We have been working through 10 crystals that contain zinc to find one with a Debye temperature of 265.65 K, within 3.00 K, by calculating the Debye temperature of each candidate in turn with Stillinger-Weber in LAMMPS 22 Jul 2025. For each candidate we already had the mean atomic mass, as shown in the following table.

| candidate | mean atomic mass (u) |
|---|---|
| Zn6TeSe4S (P3m1) | 72.32 |
| ZnCd5Se4S2 (P3m1) | 83.95 |
| Zn6Te4SeS (P3) | 84.48 |
| Zn2CdTe3 (Cmc2_1) | 104.33 |
| ZnCd2HgS4 (P-4m2) | 77.38 |
| Zn4HgS5 (I-4m2) | 62.24 |
| Zn2Cd2Te3Se (Fmm2) | 102.17 |
| ZnCd3TeSe2S (Pm) | 90.03 |
| ZnCdTe2 (P-4m2) | 108.25 |
| Zn3CdTe2Se2 (P3m1) | 90.21 |

Since earlier work on crystals that contain zinc found that a higher mean atomic mass usually accompanies a lower Debye temperature, the candidates were chosen with this in mind. We began with ZnCd2HgS4 and obtained a Debye temperature of 281.24 K. With the value above the target, we moved to ZnCd5Se4S2, whose mean atomic mass of 83.95 u is higher, and found 279.19 K. That was higher than wanted, so the search continued with ZnCd3TeSe2S, which has a higher mean atomic mass at 90.03 u. Its result was 258.27 K. The result was too low. We therefore chose a candidate with a lower mean atomic mass, Zn6Te4SeS with 84.48 u, and obtained 265.76 K. That matches the target of 265.65 K, and the search was complete.